**Screening crystals that contain cadmium by minimum direct gap**

Target: a minimum direct gap of 1.415 eV, give or take 0.090 eV. Candidates: 11 crystals that contain cadmium. Method: PBEsol in CP2K, one crystal per run.

The mean atomic mass of every candidate is already known:

<table>
<tr><th>candidate</th><th>structure</th><th>mean atomic mass (u)</th></tr>
<tr><td>Zn4CdS5</td><td>P3m1</td><td>53.4</td></tr>
<tr><td>ZnAl4CdO8</td><td>F-43m</td><td>29.6</td></tr>
<tr><td>ZnCdHg2S4</td><td>Cm</td><td>88.4</td></tr>
<tr><td>ZnCdSeS</td><td>P3m1</td><td>72.2</td></tr>
<tr><td>ZnGa4CdO8</td><td>F-43m</td><td>41.8</td></tr>
<tr><td>Al2CdSe4</td><td>I-4</td><td>68.9</td></tr>
<tr><td>RbCdBr3</td><td>P6_3mc</td><td>87.5</td></tr>
<tr><td>ZnCd2SeS2</td><td>Imm2</td><td>72.2</td></tr>
<tr><td>MgCdS2</td><td>P-4m2</td><td>50.2</td></tr>
<tr><td>Zn2CdS3</td><td>Imm2</td><td>56.6</td></tr>
<tr><td>MgCdTe2</td><td>I-42d</td><td>98.0</td></tr>
</table>

The choice is guided by earlier results for crystals that contain cadmium, in which a higher mean atomic mass mostly meant a smaller minimum direct gap.

The first crystal calculated is ZnCd2SeS2. Result: 0.945 eV. Too low, so we go to a lower mean atomic mass: Zn2CdS3 (56.6 u), which gives 1.456 eV. That fits, so the search stops with this crystal after two runs.